### A target transverse speed of sound among crystals that contain indium

I look for a transverse speed of sound of 2.41 km/s, within 0.06 km/s, among 10 crystals that contain indium. The calculations are done with PET-MAD-S 1.6 in UPET, one crystal at a time. Here is the mean nearest-neighbour distance of each candidate, as found in earlier calculations.

\begin{tabular}{lrr}
\hline
candidate & structure & mean nearest-neighbour distance (Å) \\
\hline
AlGaIn4Sb6 & Cm & 2.754 \\
In5Sb3P2 & R3m & 2.663 \\
YIn5N6 & P31m & 2.171 \\
Cs3RbLi2In2I12 & R3m & 3.158 \\
InAlN2 & P-4m2 & 1.975 \\
InBSbAs & Pm & 2.325 \\
Ca2InAg & Amm2 & 3.083 \\
Al2Ga3InAs2N4 & P1 & 2.041 \\
In2CS & P3m1 & 2.275 \\
InCuSeS & Pm & 2.377 \\
\hline
\end{tabular}

I rely on a pattern seen earlier for crystals that contain indium: those with a larger mean nearest-neighbour distance mostly show a lower transverse speed of sound.

For AlGaIn4Sb6, the first candidate, I find 2.07 km/s. That is too low, so I turn to a crystal with a smaller mean nearest-neighbour distance: In5Sb3P2, at 2.663 Å. It gives 2.04 km/s. Contrary to what the rule of thumb suggests, In5Sb3P2 is further from the target than before. The mean nearest-neighbour distance alone does not settle the matter, so I go on. Since the value lies below the target, I choose a crystal with a smaller mean nearest-neighbour distance. This is InCuSeS (2.377 Å), which gives 2.09 km/s. The result is too low. The next candidate should have a smaller mean nearest-neighbour distance, so I take YIn5N6, with 2.171 Å, and obtain 2.72 km/s. From a linear estimate based on the last two results, the target should lie near a mean nearest-neighbour distance of 2.272 Å. The closest remaining candidate is In2CS (2.275 Å). It gives 2.41 km/s. This is near enough to 2.41 km/s, and I take this crystal as the one sought.